We seek the share of Fe replaced by Cr for which the maximum atomic spin moment of Fe2CoO4 (spinel) equals 2.80 μB within 0.02 μB. The calculations are done with PBE using VASP. Calculations could be carried out at 0, 25, 50, 75 and 100 % and at no other settings.

We begin at 0 %. The result is 2.29 μB. Since the first setting lies at one end of the range, a result that is too low leaves only one side open. The search moves to 25 %. This run gives 2.73 μB. Moving further in the same direction, we run at 50 %. It returns 2.79 μB. The result is within the tolerance. No further runs are needed.